# Looking for a target work function among films that contain arsenic

The question here is which of 11 films that contain arsenic has a work function of 4.65 eV, within 0.02 eV. We calculate the work function for one candidate at a time with PBEsol in CP2K. From previous calculations, we already know the mean nearest-neighbour distance of every candidate. They are listed below.

```
candidate        crystal structure                     film  mean nearest-neighbour distance (Å)
MnNiAs2(11-20)                   –   7 Å, Mn at the surface                                2.428
CaPd2AsP(100)                    –    9 Å, P at the surface                                2.502
Hg2As3I(001)                  C2/c                   16.6 Å                                2.601
CoNiAs2(001)                  Pnnm                    3.6 Å                                2.327
YScAs2(110)                 P4/mmm                    5.6 Å                                2.743
CoAgAs4(010)                P2_1/c                   12.0 Å                                2.335
CaPd2As2(100)                    –   9 Å, As at the surface                                2.586
B7Sb2As5(110)                    –  12 Å, Sb at the surface                                2.065
Ni3BiAs2(10-10)                  –   9 Å, Bi at the surface                                2.415
Ni3As2P(10-10)                   –    9 Å, P at the surface                                2.349
NiAs(11-20)              NiAs type                    3.6 Å                                2.320
```

For films that contain arsenic, earlier results suggest that the mean nearest-neighbour distance and the work function tend to move in opposite directions: a larger mean nearest-neighbour distance mostly means a smaller work function. That guides which candidate to try.

We start with YScAs2(110), which gives 4.22 eV.

Since that falls short, we go for a smaller mean nearest-neighbour distance. MnNiAs2(11-20), with a mean nearest-neighbour distance of 2.428 Å, gives 4.28 eV.

That is too low. The next candidate, NiAs(11-20), has a smaller mean nearest-neighbour distance (2.320 Å) and gives 4.68 eV.

A linear estimate from the last two results points to a mean nearest-neighbour distance of roughly 2.328 Å. The closest remaining candidate is CoNiAs2(001), at 2.327 Å, which gives 4.65 eV.

This is close enough to the target of 4.65 eV, so the search ends with this crystal after four runs.